# Selection from crystals that contain aluminium on the basis of net spin moment per atom

A crystal with a net spin moment per atom of 1.39 μB, within 0.05 μB, was searched for among 14 crystals that contain aluminium. To this end, the net spin moment per atom was computed with VASP, using r2SCAN, for one candidate at a time. Prior to these calculations, all structures were relaxed at the PBEsol level.

For each candidate, the density of states near the Fermi level obtained in earlier calculations is summarized in the table below.

```json
[
  {"candidate": "Al3CoNiRh", "structure": "P4mm", "DOS within 0.2 eV of the Fermi level (states/eV per atom)": 0.298},
  {"candidate": "EuAl2Si2", "structure": "P-3m1", "DOS within 0.2 eV of the Fermi level (states/eV per atom)": 0.863},
  {"candidate": "Mn4Al5Fe", "structure": "P4/mmm", "DOS within 0.2 eV of the Fermi level (states/eV per atom)": 0.625},
  {"candidate": "AlFe2B2", "structure": "Cmmm", "DOS within 0.2 eV of the Fermi level (states/eV per atom)": 0.172},
  {"candidate": "V2AlGaO6", "structure": "R3", "DOS within 0.2 eV of the Fermi level (states/eV per atom)": 0.140},
  {"candidate": "Mn4AlInB4", "structure": "Cmmm", "DOS within 0.2 eV of the Fermi level (states/eV per atom)": 0.639},
  {"candidate": "AlCo2Cu2", "structure": "Imm2", "DOS within 0.2 eV of the Fermi level (states/eV per atom)": 0.554},
  {"candidate": "AlRuSb2O6", "structure": "C2/m", "DOS within 0.2 eV of the Fermi level (states/eV per atom)": 0.192},
  {"candidate": "Al2Co3Ru3", "structure": "P-6m2", "DOS within 0.2 eV of the Fermi level (states/eV per atom)": 1.167},
  {"candidate": "AlFe2Co", "structure": "P4/mmm", "DOS within 0.2 eV of the Fermi level (states/eV per atom)": 0.813},
  {"candidate": "AlFe2Ir", "structure": "P4/mmm", "DOS within 0.2 eV of the Fermi level (states/eV per atom)": 0.697},
  {"candidate": "VAlN2", "structure": "P-4m2", "DOS within 0.2 eV of the Fermi level (states/eV per atom)": 0.270},
  {"candidate": "Al2Co", "structure": "P-3m1", "DOS within 0.2 eV of the Fermi level (states/eV per atom)": 0.445},
  {"candidate": "Al2Co2Cu", "structure": "I4/mmm", "DOS within 0.2 eV of the Fermi level (states/eV per atom)": 0.703}
]
```

For crystals that contain aluminium, earlier results indicate that the net spin moment per atom is mostly larger when the density of states near the Fermi level is higher. This relation was applied in selecting the candidates.

The first candidate was VAlN2, for which a net spin moment per atom of 0.50 μB was obtained.

A crystal with a higher density of states near the Fermi level was required, since the result was too low. For EuAl2Si2, with 0.863 states/eV per atom, the calculation yielded 1.38 μB.

This crystal matches the target of 1.39 μB within the tolerance and was accordingly taken as the result of the search.